**Pressure needed for Si3Ge (P2_1/m) to reach a target minimum direct gap**

Calculations with G0W0@PBE in VASP were run to find the pressure that brought the minimum direct gap of Si3Ge (P2_1/m) to 0.78 eV within 0.01 eV. Structural relaxation had been done separately, with PBE. Runs were possible only at 0, 1.5, 3 and 4.5 GPa.

A first calculation at 1.5 GPa returned 0.75 eV. The first value was below the target. A probe at 0 GPa was made next and yielded 0.78 eV. That value lay within the tolerance, and the search was closed.